# Searching crystals that contain lead for a target formation energy

Which of these 12 crystals that contain lead has a formation energy of -0.54 eV/atom, within 0.10 eV/atom? We calculate the formation energy one candidate at a time with MACE-MPA-0 in MACE 0.3.16. Below is the mean atomic mass for every candidate, known before the search starts.

| candidate | structure | mean atomic mass (u) |
|---|---|---|
| Pb6SeS5 | P2/m | 124 |
| ZnPb2Te3 | I4/mmm | 144 |
| Cs2SiPbO4 | P-3m1 | 71 |
| SnPb4Se5 | R-3m | 134 |
| Ba2TiPbO6 | Amm2 | 63 |
| Hf3SnPb2O9 | P-3m1 | 81 |
| PdPb2 | I4/mcm | 174 |
| SrZrSnPbO6 | P4/mmm | 60 |
| PbTiO3 | Amm2 | 61 |
| CsPbBr2Cl | P4/mmm | 107 |
| La2HfPbO6 | P4/mmm | 76 |
| BaTi2PbO6 | Pmm2 | 54 |

Among crystals that contain lead, a higher mean atomic mass has mostly gone with a higher formation energy in earlier results, so that is our guide here. Our first calculation, for Ba2TiPbO6, gives -2.52 eV/atom. The result is below the target, so the next pick has a higher mean atomic mass. That is SnPb4Se5, with 134 u, and it gives -0.55 eV/atom. That matches the target of -0.54 eV/atom, so this crystal is our answer and the search is done.